The aim here is to find the pressure at which BAs (zinc blende) has a mean nearest-neighbour distance of 2.0356 Å, to within 0.0040 Å. The runs were done with PBEsol in GPAW. Calculations are available only at the following settings: 0, 2.5, 5 and 10 GPa.

Starting from 0 GPa, the first result is 2.0674 Å. The value so far is too high. Since pressure usually brings the atoms closer together, the next setting to try is 2.5 GPa, which gives 2.0557 Å.

From the last two runs, a linear estimate places the target at about 6.8 GPa. At 5 GPa, the closest available setting, the result is 2.0448 Å. That moved toward the target without reaching it. Going further, to 10 GPa, gives 2.0251 Å. No setting reaches the target within the tolerance. The target of 2.0356 Å lies between the results for 5 GPa and 10 GPa, which are neighbours, but neither is close enough. The nearer one is 5 GPa, with 2.0448 Å. A straight line between the two results would hit the target at about 7.3 GPa.